Here the goal is a band gap of 0.432 eV for Si3Ge (P3m1), to within 0.007 eV, by adjusting the biaxial strain in the (0001) plane. I did the calculations with GLLB-SC in GPAW. I took the crystal structures from an earlier relaxation with PBE and did not relax them again. My runs are limited to -2.4, -1.2, 0, +1.2 and +2.4 %, with nothing in between.

First I tried +2.4 %. That gives 0.482 eV. With the first run placed at one end of the range of settings and its result too high, all remaining candidates lie on a single side. Among them, +1.2 % comes next, and it gives 0.472 eV. A linear estimate from the last two runs gives roughly -3.6 %, so the next run was at -2.4 %, the closest I can do, with 0.257 eV.

The straight line through the last two results hits the target around +0.5 %. The closest setting is 0 %, and that gives 0.449 eV. Because -2.4 % and 0 % enclose the target, I went to -1.2 %, which lies between them. The result is 0.413 eV. So the search ends without a match. The neighbours -1.2 % and 0 % straddle 0.432 eV, and neither is close enough. I would report 0 %, which gave 0.449 eV, and note that a linear estimate places the target near -0.6 %.